This search looks for a Debye temperature of 283.85 K, within 20.00 K, among 8 crystals of space group Immm. Each candidate is calculated in turn with PBEsol in the unnamed code.

Known values of the mean nearest-neighbour distance, from earlier calculations, are listed for each candidate in the table.

| candidate | mean nearest-neighbour distance (Å) |
|---|---|
| Sc2AlN3 | 2.1248 |
| VPt2 | 2.6734 |
| Mg2NiO3 | 2.0836 |
| Lu2Se3 | 2.7668 |
| SrY2CoO5 | 2.1681 |
| PdRh2 | 2.6722 |
| Hf3CN2 | 2.2603 |
| Mn3Fe6Si2Ge | 2.3816 |

Earlier results for crystals of space group Immm show that a larger mean nearest-neighbour distance mostly goes with a lower Debye temperature. This trend guides the choice of candidates.

1. We compute Hf3CN2 first and obtain 538.16 K.
2. Since the value is above the target, we try PdRh2, with a larger mean nearest-neighbour distance of 2.6722 Å. This gives 435.75 K.
3. This exceeds the target. The next candidate has a larger mean nearest-neighbour distance. We choose Lu2Se3, with 2.7668 Å, which yields 222.99 K.
4. Fitting a straight line to the last two results gives a mean nearest-neighbour distance of about 2.7397 Å. Of the candidates left, VPt2 lies closest with 2.6734 Å. The calculation returns 382.55 K.

The search ends without a match. The results so far and the search rule place the wanted crystal at a mean nearest-neighbour distance between 2.6734 Å and 2.7668 Å. No untried candidate has a mean nearest-neighbour distance in that range. The closest result was that of Lu2Se3, at 222.99 K.